The question is at which biaxial strain in the (0001) plane the density of Mg3Pb5SeS7 (R3m) reaches 6.267 g/cm³, within 0.010 g/cm³. We answer it with PET-MAD-S 1.6 calculations in UPET 0.3.1. Any run has to use one of -0.8, 0, +0.8 and +1.6 %. Settings in between are not available.

Run one, at +0.8 %: 6.170 g/cm³. We are too low at the moment. We know that stretching a crystal usually lowers its density. That points to −0.8 %, which gives 6.290 g/cm³.

Since −0.8 % and +0.8 % bracket the target, the next run is at 0 %, between them: 6.228 g/cm³. So the search ends without a match. −0.8 % and 0 % are adjacent settings that bracket 6.267 g/cm³, but neither is close enough. Of the two, −0.8 % is closer, giving 6.290 g/cm³. A linear estimate puts the crossing at about −0.50 %.